Tuning the maximum zone-centre phonon frequency without LO shift of Ti (hcp) by pressure

Find the pressure at which Ti (hcp) has a maximum zone-centre phonon frequency without LO shift of 177 cm⁻¹, within 3 cm⁻¹. The runs use r2SCAN in the unnamed code. The available settings are limited to 0, 3, 6, 9 and 12 GPa.

We begin at 12 GPa and obtain 226 cm⁻¹. Since the first run sat at the end of the range and came out too high, the search can move in one direction only. Step: 6 GPa, giving 199 cm⁻¹.

Drawing a straight line through the last two points puts the target near 1.1 GPa. We run the nearest setting, 0 GPa, and get 168 cm⁻¹. A straight line through the last two runs reaches the target at about 1.7 GPa. The nearest available setting is 3 GPa, which gives 184 cm⁻¹. No setting meets the tolerance. The target 177 cm⁻¹ lies between the results for the neighbours 0 GPa and 3 GPa, but neither is close enough. The nearer is 3 GPa, with 184 cm⁻¹, and a straight line between the two reaches 177 cm⁻¹ at about 1.7 GPa.

For reference, all runs of this exercise are tabulated below in the order performed.

| pressure (GPa) | max. phonon at Γ, no LO shift (cm⁻¹) |
|---|---|
| 12 | 226 |
| 6 | 199 |
| 0 | 168 |
| 3 | 184 |